Here the task is to find which biaxial strain in the (001) plane gives GeSn3Se4 (Pm) a band gap of 0.381 eV, within 0.010 eV, and LDA+SOC calculations in GPAW do the work. The geometries used here come from an earlier relaxation with r2SCAN+rVV10. What we have to work with is a fixed set of settings, namely -1, -0.5, 0, +0.5 and +1 %.

We start at +1 %, which gives 0.586 eV. The first run lay at the limit of the available settings, and its value is too high. Of the settings left, +0.5 % is taken next. The result is 0.518 eV. From the last two runs, a straight line suggests about -0.51 %. So -0.5 % is next, being the nearest we have, and it comes out at 0.380 eV. That is close enough, and with three runs made the search is finished.